## Finding the strain along [010] under uniaxial stress at which WMo3N4 (Fmm2) reaches a set transverse strain

Calculations with PET-MAD-S 1.6 in UPET 0.3.1 determine at which strain along [010] under uniaxial stress the transverse strain of WMo3N4 (Fmm2) reaches 0.45 %, to within 0.04 %. Only the settings -1.6, -0.8, +0.8 and +1.6 % can be computed.

Starting at -0.8 %, the value is 0.25 %.

It is known that a crystal that is stretched in one direction usually shrinks across it. The value so far is too low, so the search continues with -1.6 %, which yields 0.47 %.

That result meets the target of 0.45 % within the tolerance. The search stops after two runs.

Exactly 0.45 % would follow at about -1.527 %, by interpolation between the runs.